## Screening crystals with the rock-salt structure for a target linear thermal expansion coefficient at 300 K

The target was a linear thermal expansion coefficient at 300 K of 9.9 ×10⁻⁶/K, within 0.5 ×10⁻⁶/K. The candidates were 12 crystals with the rock-salt structure. I calculated one at a time, with PBEsol in Quantum ESPRESSO 7.5. Here is the bulk modulus of each candidate from earlier calculations.

| candidate | bulk modulus (GPa) |
|---|---|
| YAs | 83.26 |
| YSb | 65.03 |
| NiH | 226.12 |
| HfC | 254.54 |
| CaTe | 40.68 |
| RbF | 29.00 |
| ScP | 105.02 |
| InAs | 72.78 |
| HfB | 182.39 |
| CaSe | 53.07 |
| TiC | 268.66 |
| CdO | 145.83 |

For crystals with the rock-salt structure, earlier results show a clear trend. A higher bulk modulus usually means a smaller linear thermal expansion coefficient at 300 K. So I picked candidates with that in mind.

I started with CaSe, which gave 14.7 ×10⁻⁶/K. Too high. Next was ScP, with a higher bulk modulus of 105.02 GPa. The result was 9.2 ×10⁻⁶/K. Drawing a straight line through the last two points gives a bulk modulus of roughly 98.41 GPa. YAs, at 83.26 GPa, is the nearest one left. It gave 10.1 ×10⁻⁶/K. This one fits, so I stopped here.